Pressure as a control on the volume per atom of PbS (CsCl type)

We ask at which pressure the volume per atom of PbS (CsCl type) reaches 22.4 Å³, within 0.1 Å³, and answer this with calculations using vdW-DF3-opt1 in Quantum ESPRESSO. Runs are available at 0, 1.5, 3 and 6 GPa and at no other settings.

At 0 GPa, the first calculation yields 23.5 Å³. The value so far is too high. Since pressure lowers the volume per atom, the search moves to 1.5 GPa, which gives 22.9 Å³. A straight line through the last two runs reaches the target at about 2.7 GPa. The nearest available setting is 3 GPa, and it gives 22.5 Å³. With this result inside the tolerance, the search concludes.